Which of 10 crystals of three elements has an effective electron mass of 0.147 mₑ, within 0.020 mₑ? The effective electron mass is calculated for one candidate at a time with HSE06 in the unnamed code.

Earlier calculations provide the band gap for every candidate, as given in the following table.

| candidate | structure | band gap (eV) |
|---|---|---|
| AgAsN2 | I-42d | 1.949 |
| Pb2TeSe | P4/mmm | 0.529 |
| HfCdN2 | I4_1/amd | 1.565 |
| LuAlO3 | cubic perovskite | 4.671 |
| HgPb3S4 | P-43m | 0.669 |
| YTaO4 | P2/c | 5.763 |
| CaGeO3 | cubic perovskite | 2.811 |
| MgCdSe2 | P-4m2 | 2.434 |
| AlGaS5 | I-4 | 2.845 |
| MgCdS2 | P3m1 | 3.017 |

Among crystals of three elements, a larger band gap has in earlier results mostly gone together with a larger effective electron mass. The search makes use of this tendency.

For the first candidate, CaGeO3, the effective electron mass comes out as 0.238 mₑ. Since the value exceeds the target, the next candidate has a smaller band gap. This is MgCdSe2 (2.434 eV), which yields 0.166 mₑ. This is the crystal that was sought, and the search ends here.